This section determines the share of P replaced by Sb required for AlP (zinc blende) to reach a volume per atom of 30.1 Å³ within 0.5 Å³. All runs were performed in Quantum ESPRESSO 7.5 at the PBE level. Only the settings 0, 25, 50, 75 and 100 % can be used for the runs.

At 75 %, the first calculation yielded 27.5 Å³.

A value below the target was obtained, and one run alone gives no direction, so 100 % was tried next, with the result 30.1 Å³. At 100 %, the result of 30.1 Å³ satisfies the target of 30.1 Å³. In total, two runs were needed.